The question addressed here is at which strain along [010] under uniaxial stress the maximum zone-centre phonon frequency without LO shift of Si2PbC3 (Imm2) reaches 794.25 cm⁻¹, within 2.00 cm⁻¹. It is answered by PBE calculations in GPAW. The set of settings at which runs are possible is limited to 0, +0.8, +1.6 and +2.4 %.

The search begins at 0 %, where the value is 824.25 cm⁻¹.

The search began at an extreme of the available settings. The value obtained there was too high, which leaves only settings on one side. Of these, +1.6 % is taken next and gives 794.66 cm⁻¹.

With this result inside the tolerance, the search ends.